Question: which of 9 crystals of space group I-4m2 reaches a maximum zone-centre phonon frequency without LO shift of 1030.57 cm⁻¹, within 20.00 cm⁻¹? I compute candidates one by one using PET-MAD-S 1.6 in UPET 0.3.1. I start from the volumes per atom of the candidates, which earlier calculations provide:

```
candidate	volume per atom (Å³)
ZnSn	22.024
AlGa2SbP2	22.996
KGaF4	15.697
CaMgHN	13.245
Al2GaAs3	22.893
GaSb2As2P	28.167
TiGaAgRu	15.062
Zn3Be2SeS4	18.025
Hg3SeS2	27.328
```

Guide for the choice: in earlier results for crystals of space group I-4m2, crystals with a larger volume per atom have mostly had a lower maximum zone-centre phonon frequency without LO shift. The search begins with Al2GaAs3, with a maximum zone-centre phonon frequency without LO shift of 387.63 cm⁻¹. That is too low, so I turn to a crystal with a smaller volume per atom: TiGaAgRu, at 15.062 Å³. It gives 268.39 cm⁻¹. For TiGaAgRu, the value went the wrong way, which shows that the volume per atom is only part of the picture. Since the value falls short, I move to a smaller volume per atom and choose CaMgHN (13.245 Å³). The result is 1039.05 cm⁻¹. This crystal meets the target, which ends the search after three runs.